This entry records a search for the pressure that brings the change in volume per atom of CaS (rock salt) to -4.6 %, with a tolerance of 0.2 %. Each run uses PBE in Quantum ESPRESSO. Calculations are available only at 1, 2, 3 and 4 GPa.

At 1 GPa, the first calculation gives -1.7 %. A value above the target from the first run, taken at an end of the range, leaves only one direction open. Next in that direction is 2 GPa, with a result of -3.2 %.

The last two runs, joined by a straight line, reach the target at approximately 2.9 GPa. The next run is therefore at 3 GPa, which gives -4.6 %. As this is within the tolerance around the target, the search ends.